For GaAlN2 (Pmn2_1), we search for the biaxial strain in the (100) plane that gives a strain normal to the plane of −0.72 %, within 0.20 %, using MACE-MPA-0 as implemented in MACE 0.3.16. We compute this quantity only at -3, -1.5, +1.5 and +3 %.

The first run, at +3 %, gives −1.43 %. The value so far is too low. Since a crystal that is stretched in a plane usually gets thinner across it, the next run uses +1.5 %, which gives −0.78 %. The result meets the tolerance, and no further runs are needed.